A crystal with the target formation energy among crystals that contain aluminium

I looked for a crystal among 11 crystals that contain aluminium with a formation energy of -0.611 eV/atom, within 0.100 eV/atom, calculating the formation energy for one candidate at a time with LDA in VASP.

For reference, the candidates and their volume per atom, known from earlier calculations, are:

| candidate | structure | volume per atom (Å³) |
|---|---|---|
| Nb3AlNiMo3 | Pmm2 | 15.14 |
| AlGa2SbN4 | Pm | 12.16 |
| LaScAl2O6 | Imm2 | 9.96 |
| Al3Cu3Ru2 | P-6m2 | 13.82 |
| Lu2ScAlO6 | P-6m2 | 11.65 |
| Al4GaSb5 | Imm2 | 28.61 |
| Sc4AlN5 | R-3m | 10.37 |
| Al3In3Sb5N | P3m1 | 28.01 |
| ScAlGa2Se6 | R3 | 21.23 |
| YSc2AlGaIn3N8 | Cm | 11.29 |
| NbAl6Co | C2/m | 14.34 |

I picked the next candidate using a trend seen in earlier results for crystals that contain aluminium, where those with a larger volume per atom mostly also have a higher formation energy. Starting with Al3Cu3Ru2, I obtain -0.112 eV/atom. To bring the result down, I turned to YSc2AlGaIn3N8, which has a smaller volume per atom of 11.29 Å³. Its result is -0.998 eV/atom. Drawing a straight line through the two most recent results gives a volume per atom of roughly 12.40 Å³. I therefore calculated AlGa2SbN4 (12.16 Å³), the nearest candidate left, and obtained -0.543 eV/atom. The search therefore ends here, with this crystal as the one sought.